Which of 10 crystals that contain oxygen has a transverse speed of sound of 6.23 km/s, within 0.10 km/s, was determined by calculating the transverse speed of sound of the candidates one by one with PBE in VASP 6.6.1. Earlier calculations provide the volume per atom for every candidate. These values are given below.

\begin{tabular}{lrr}
\hline
candidate & structure & volume per atom (Å³) \\
\hline
SiO2 & C222\_1 & 15.75 \\
SiO2 & P3\_221 & 13.43 \\
SnO2 & Pa-3 & 11.55 \\
ZrHfPb2O6 & R3m & 14.83 \\
LaOF & R-3m & 16.15 \\
CsRbNa4B2O6 & Pmm2 & 14.68 \\
Zn4SiSnO8 & F-43m & 11.10 \\
Ba2HfTiO6 & Fm-3m & 13.83 \\
Li2NbAsO6 & R-3 & 9.87 \\
AlHO2 & Pmn2\_1 & 7.26 \\
\hline
\end{tabular}

For crystals that contain oxygen, earlier results indicate that the transverse speed of sound is mostly lower when the volume per atom is larger. This relation was applied in selecting the candidates. The search was started with SiO2 (C222_1), giving 3.79 km/s. The value being below the target, the next candidate was Li2NbAsO6, which has a smaller volume per atom (9.87 Å³). It gave 5.01 km/s. The result lay below the target. Accordingly, a candidate with a smaller volume per atom was selected, namely AlHO2 (7.26 Å³), which gave 6.23 km/s. Since this result lies within the tolerance, the search was concluded with this crystal.